### Searching among crystals of 5 elements for a given band gap

We search 13 crystals of 5 elements for a band gap of 0.568 eV, allowing a deviation of 0.100 eV. The calculations, one candidate at a time, use PBE in VASP 6.6.1.

Earlier calculations already give the mean nearest-neighbour distance for each candidate, as listed in the following table.

| candidate | mean nearest-neighbour distance (Å) |
|---|---|
| Zn2Ga2CdGeO8 (Cm) | 1.9698 |
| Si2GePbN4O2 (P1) | 1.7443 |
| BaSrTiNbO6 (F-43m) | 2.1874 |
| MgZn3Si2Sn2N8 (C2) | 1.8851 |
| ZnAgP2HO7 (P-1) | 1.5584 |
| Ge4Sn2Te4SeS (Pm) | 2.8156 |
| SrCrFeAsO6 (R3) | 1.8998 |
| Sc2TaNbAgAu (Cm) | 2.9627 |
| MgZn2HgSe2S2 (P1) | 2.4360 |
| CsKSnH6O6 (R3) | 1.3166 |
| Hf2Si4GeSnO16 (P-4m2) | 1.7163 |
| MgIn2Cd2SiO8 (Cm) | 1.9771 |
| YScAlBiO6 (R3) | 2.0501 |

Among crystals of 5 elements, earlier results show that the band gap is mostly smaller when the mean nearest-neighbour distance is larger, which gives us a sensible order in which to test the candidates.

Our first choice is MgZn2HgSe2S2. Its band gap is 0.989 eV.

Too high. A crystal with a larger mean nearest-neighbour distance should bring us closer, so we try Ge4Sn2Te4SeS with 2.8156 Å, which gives 0.526 eV.

The search among the crystals is complete, since this one meets the target of 0.568 eV.